**Finding the strain along [001] under uniaxial stress that gives Al3InN4 (Cm) the wanted uniaxial stress**

At which strain along [001] under uniaxial stress does the uniaxial stress of Al3InN4 (Cm) reach -1.222 GPa, within 0.300 GPa? I ran PBE+D3(BJ) calculations in CP2K to find out. The settings we could run are -1, -0.5, +0.5 and +1 %. Nothing in between was computed.

Run 1 at +0.5 % comes out at 1.258 GPa. More stretching needs more tensile stress. Given that the value is too high, -1 % is the sensible next setting, and it gives -2.502 GPa.

A linear estimate gives about -0.49 %. The closest available setting is -0.5 %, with -1.253 GPa. This one is inside the tolerance, and the search ends with three runs.

Below is the full list of runs, in the order I made them.

```json
[
  {"strain (%)": 0.5, "uniaxial stress (GPa)": 1.258},
  {"strain (%)": -1, "uniaxial stress (GPa)": -2.502},
  {"strain (%)": -0.5, "uniaxial stress (GPa)": -1.253}
]
```